The goal is a maximum zone-centre phonon frequency without LO shift of 85 cm⁻¹, with a tolerance of 20 cm⁻¹. We go through 12 crystals that contain indium one at a time and calculate the maximum zone-centre phonon frequency without LO shift with MACE-MPA-0 in MACE. Earlier calculations give the bulk modulus of each candidate, as listed below.

\begin{tabular}{lrr}
\hline
candidate & structure & bulk modulus (GPa) \\
\hline
GaIn3Sb4 & R3m & 42.52 \\
Y3Sc2InN6 & C2/m & 168.68 \\
ZnGaIn3CdO8 & R3m & 132.49 \\
Y2AlInN4 & P-4m2 & 126.54 \\
La3In & Cu3Au type & 36.55 \\
GaInAs2 & R3m & 53.21 \\
Zr2InSi & P6\_3/mmc & 95.97 \\
In2S3 & R-3c & 77.17 \\
Y2Sc2AlInP6 & P2/m & 88.57 \\
In2Fe4Co & R-3m & 136.51 \\
AlGa2In2N5 & R-3m & 200.40 \\
Li2GaInO4 & C2/m & 97.30 \\
\hline
\end{tabular}

Among crystals that contain indium, a higher bulk modulus mostly goes with a higher maximum zone-centre phonon frequency without LO shift, according to earlier results. The search uses this to choose among the candidates. We start with GaInAs2, which gives 238 cm⁻¹. To bring the result down toward the target, we choose a lower bulk modulus: La3In with 36.55 GPa, giving 87 cm⁻¹. With this result, the crystal matches the target, and the search finishes.